For CdHgTeS (P3m1), the biaxial strain in the (11-20) plane is varied until the density lies within 0.01 g/cm³ of 6.66 g/cm³. The density at each setting is calculated with Stillinger-Weber in LAMMPS 22 Jul 2025. Runs are available only at 0, +0.5, +1 and +1.5 %.

The search starts at 0 %, where the value is 6.77 g/cm³. The last result is too high. Given that stretching a crystal usually lowers its density, the search continues with +0.5 %. The result there is 6.73 g/cm³.

A straight line through the last two runs reaches the target at about +1.38 %. The nearest available setting, +1.5 %, gives 6.67 g/cm³. This is within the tolerance, and the search ends.